Which of these 8 zirconium-doped crystals that contain nitrogen has a change in volume per atom of 3.3 %, within 0.1 %? We find out by calculating one candidate after another with PET-OMat-S in UPET 0.3.1.

The table lists the distance to the site's neighbours of every candidate, taken from earlier calculations.

| candidate | crystal structure | defect | mean distance to neighbours (Å) |
|---|---|---|---|
| HfTi3C3N | R3m | Zr-doped, cell of 32 atoms | 2.2562 |
| Ge3N4 | Fd-3m | Zr-doped, cell of 28 atoms | 2.1521 |
| YN | rock salt | Zr-doped, cell of 54 atoms | 2.3282 |
| TaNO | P2_1/c | Zr-doped, cell of 24 atoms | 2.1856 |
| Ti2CN | R-3m | Zr-doped, cell of 28 atoms | 2.2209 |
| HfTi3CN | Amm2 | Zr-doped, cell of 24 atoms | 2.2646 |
| Sc5GaN6 | C2/m | Zr-doped, cell of 36 atoms | 2.2290 |
| Sc3In2N5 | C2/m | Zr-doped, cell of 30 atoms | 2.2567 |

For zirconium-doped crystals that contain nitrogen, earlier results point one way: a larger distance to the site's neighbours mostly comes with a smaller change in volume per atom. The choice of candidate follows this.

We start with Zr-doped Sc3In2N5, which gives -0.3 %. Below target. Next is Zr-doped Ge3N4, with a smaller distance to the site's neighbours of 2.1521 Å. Result: 3.3 %. So this is the crystal we were looking for.